**Strain along [0001] under uniaxial stress required for a chosen band gap in GaInP2 (R3m)**

We looked for the strain along [0001] under uniaxial stress that brings the band gap of GaInP2 (R3m) to 0.469 eV (tolerance 0.005 eV), calculating with PW91 in GPAW. The settings open to us are limited to 0, +0.5, +1 and +1.5 %.

A first calculation at +1.5 % yields 0.423 eV. Starting from an extreme setting gave a value below the target. That leaves only the settings on one side, and +0.5 % comes next, at 0.478 eV.

Since +0.5 % and +1.5 % bracket the target, the next run is at +1 %, which gives 0.452 eV. 0.469 eV falls between the results for +0.5 % and +1 %, two adjacent settings, but neither result is within the tolerance, so no setting qualifies. The best is +0.5 %, with 0.478 eV. A straight line between them meets the target at roughly +0.67 %.